Among 9 crystals of three elements, we seek one whose bulk modulus is 256.84 GPa within 8.00 GPa, calculating candidates one by one with PET-OMAD-S in UPET. For each candidate the volume per atom has been computed before, and the results are set out here.

| candidate | structure | volume per atom (Å³) |
|---|---|---|
| Si3Ge4Pb | P-43m | 23.4 |
| Zn5TeSe4 | Imm2 | 23.4 |
| HfNbC2 | P4/mmm | 11.6 |
| Ta2NbGe6 | C222 | 15.8 |
| ScAlN2 | R-3m | 9.7 |
| TiGa3N4 | Pm-3m | 9.5 |
| SrGa2P2 | P6_3/mmc | 21.8 |
| HfTi3Si8 | Pmm2 | 14.4 |
| Mo3B2C | Amm2 | 10.8 |

The choice is guided by earlier results for crystals of three elements, in which the bulk modulus is mostly lower where the volume per atom is larger.

The calculation for Zn5TeSe4, the first candidate, yields 58.72 GPa.

As the result falls short of the target, the next candidate should have a smaller volume per atom. Mo3B2C, with 10.8 Å³, yields 280.37 GPa.

Of the candidates not yet calculated, HfNbC2, with a volume per atom of 11.6 Å³, lies nearest to the linear estimate of 12.1 Å³. It gives 253.76 GPa.

The result agrees with the target of 256.84 GPa to within the tolerance, so this crystal is the one required.